**Finding the share of Ag replaced by Na that gives LiAg3O2 (Ibam) a chosen density**

The question here is at which share of Ag replaced by Na the density of LiAg3O2 (Ibam) reaches 5.32 g/cm³, to within 0.20 g/cm³. We answer it with MACE-MPA-0 calculations in MACE. The calculations can only be run at the following settings: 0, 33.3, 66.7, 83.3 and 100 %.

We begin at 66.7 % and obtain 3.47 g/cm³. The result lies below the target, but from a single run the right direction is unknown. A run at 0 % gives 6.87 g/cm³. From a linear estimate based on the last two runs, about 30 % should reach the target. The closest setting available is 33.3 %, giving 5.19 g/cm³. This result meets the target within the tolerance, so we stopped the search at this point.